### A target density among crystals of space group P4/mbm

The question is which of 16 crystals of space group P4/mbm has a density of 4.173 g/cm³. A tolerance of 0.300 g/cm³ is allowed. Each candidate is calculated one at a time with r2SCAN in the unnamed code.

The following table shows the mean atomic mass for each candidate. These values are known in advance.

| candidate | mean atomic mass (u) |
|---|---|
| Ti2VSi2 | 40.6 |
| PbSeS | 106.1 |
| MoTeO6 | 39.9 |
| Ti2CrB2 | 33.9 |
| Nb2CrB2 | 51.9 |
| LuB2C2 | 44.1 |
| LiTaO3 | 47.2 |
| La2Ni2Sn | 102.8 |
| SrHfO3 | 62.8 |
| Hf3Ge2 | 136.1 |
| ScAlO3 | 24.0 |
| Ti2PdSi2 | 51.7 |
| LiRh2Si2 | 53.8 |
| YB2C2 | 26.9 |
| Hf3C2 | 111.9 |
| LiY2Si2 | 48.2 |

Among crystals of space group P4/mbm, a higher mean atomic mass mostly goes with a higher density. Earlier results show this. We use it to pick the next candidate.

We start with LiRh2Si2. The result is 6.679 g/cm³. Too high. The next candidate needs a lower mean atomic mass. We take ScAlO3, at 24.0 u. The result is 4.257 g/cm³. This matches the target of 4.173 g/cm³. The crystal sought is found after two runs.